At which share of Se replaced by Te does the density of Ta2Se3S (P3m1) reach 8.80 g/cm³, within 0.03 g/cm³? We answer this with PBE+D3(BJ) calculations in GPAW. Runs are restricted to 0, 33.3, 66.7 and 100 %, and no other settings can be requested.

Starting at 66.7 %, the result is 9.01 g/cm³.

Too high, but one run alone gives no direction. A second run at 0 % gives 8.61 g/cm³.

A straight line through the last two runs reaches the target at about 32 %. The nearest available setting is 33.3 %, which gives 8.80 g/cm³.

The result lies within the tolerance, and the search ends after three runs.